The task is to find, among 12 crystals of two elements, one with an elastic constant C13 of 138.4 GPa within 6.0 GPa. Each candidate is calculated in turn with PET-OMat-S in UPET 0.3.1.

Given data: the volume per atom of every candidate, taken from earlier calculations.

| candidate | structure | volume per atom (Å³) |
|---|---|---|
| LaC2 | I4/mmm | 17.10 |
| FeSe | NiAs type | 16.82 |
| LuPd2 | I4/mmm | 18.41 |
| TiMo3 | Fm-3m | 15.70 |
| PrY | R-3m | 34.11 |
| ZrO2 | P4_2/mnm | 13.08 |
| Ni5B | I4/mmm | 10.38 |
| NiPd5 | P-3m1 | 14.65 |
| Ti3N | P6_322 | 13.83 |
| Co2Cu | CdI2 type | 11.17 |
| KMg7 | P-6m2 | 26.48 |
| Li3Sb | P6_3/mmc | 19.81 |

For crystals of two elements, earlier results suggest that a larger volume per atom mostly comes with a lower elastic constant C13. The candidates are picked with this in mind. For KMg7, the first candidate, the calculation gives 13.7 GPa. Since the value is too low, the search moves to a smaller volume per atom. The choice is ZrO2 (13.08 Å³), which gives 137.5 GPa. The search therefore ends here, after two runs, with the crystal that reaches 138.4 GPa.